Which share of Cl replaced by Br brings the mean nearest-neighbour distance of NbCl4 (C2/m) to 2.52 Å? We accept anything within 0.01 Å. To find out, we run PBE+D3(BJ) in the unnamed code. Nothing between the listed points is computed. The available settings are 0, 37.5, 62.5, 87.5 and 100 %.

The search begins at 37.5 %, which gives 2.44 Å. The result is too low. We need a second point to see the trend. At 87.5 % we get 2.52 Å. This meets the target 2.52 Å within the tolerance. No more runs are needed.